## Candidate search for a given lattice parameter a among crystals with the rock-salt structure

10 crystals with the rock-salt structure are candidates. Goal: lattice parameter a 4.1181 Å within 0.0800 Å. The lattice parameter a of each is computed in turn with PBEsol+D3 in VASP. Candidates and their known mean atomic mass:

<table>
<tr><th>candidate</th><th>mean atomic mass (u)</th></tr>
<tr><td>CsI</td><td>129.9</td></tr>
<tr><td>NbC</td><td>52.5</td></tr>
<tr><td>LaTe</td><td>133.3</td></tr>
<tr><td>PbTe</td><td>167.4</td></tr>
<tr><td>BaS</td><td>84.7</td></tr>
<tr><td>NiO</td><td>37.3</td></tr>
<tr><td>HfC</td><td>95.3</td></tr>
<tr><td>PbSe</td><td>143.1</td></tr>
<tr><td>YSb</td><td>105.3</td></tr>
<tr><td>TlS</td><td>118.2</td></tr>
</table>

Guide for the choice: in earlier results on crystals with the rock-salt structure, those with a higher mean atomic mass mostly had a larger lattice parameter a.

1. Starting with HfC, the calculation gives 4.5832 Å.
2. A candidate with a lower mean atomic mass should bring the value down. The next one is BaS, whose mean atomic mass is 84.7 u, and it gives 6.3242 Å.
3. BaS moves the value away from the target. The rule of thumb fails here, and mean atomic mass is not the only factor. The search continues. A candidate with a lower mean atomic mass should bring the value down. The next one is NiO, whose mean atomic mass is 37.3 u, and it gives 4.1033 Å.

This crystal is the one sought. Search complete.